**A search of crystals that contain potassium for a specified elastic constant C11**

Among 10 crystals that contain potassium, one is sought whose elastic constant C11 equals 61.40 GPa within 2.00 GPa. The candidates are calculated one after the other with r2SCAN in VASP 6.6.1. The table below lists the mean nearest-neighbour distance of each candidate, as obtained in earlier calculations.

| candidate | mean nearest-neighbour distance (Å) |
|---|---|
| KNbS3 (R3m) | 2.50 |
| K2Se (antifluorite) | 3.33 |
| K2S (antifluorite) | 3.21 |
| KF (rock salt) | 2.66 |
| KI (rock salt) | 3.55 |
| KH (rock salt) | 2.83 |
| KSnPBr2 (P-6m2) | 2.78 |
| KBr (CsCl type) | 3.44 |
| K2O (antifluorite) | 2.76 |
| KMgBi (P4/nmm) | 3.22 |

Among crystals that contain potassium, the elastic constant C11 has in earlier results mostly fallen as the mean nearest-neighbour distance rises, and the search is guided accordingly.

1. The first candidate is KF, whose elastic constant C11 comes out as 79.81 GPa.
2. The result lies above the target. The next choice is therefore KH, whose mean nearest-neighbour distance of 2.83 Å is larger. Its result is 32.44 GPa.
3. The last two results suggest, by a linear estimate, a mean nearest-neighbour distance of about 2.73 Å. K2O is closest among those left, at 2.76 Å. It yields 67.26 GPa.
4. The last two results, joined by a straight line, point to a mean nearest-neighbour distance of about 2.77 Å. The nearest candidate left is KSnPBr2 (2.78 Å), which gives 46.42 GPa.

Since the required mean nearest-neighbour distance should lie between 2.76 Å and 2.78 Å, as the results and the guiding rule indicate, and since no untried candidate has a mean nearest-neighbour distance in that interval, the search closes without a result. The closest value found was K2O's, 67.26 GPa.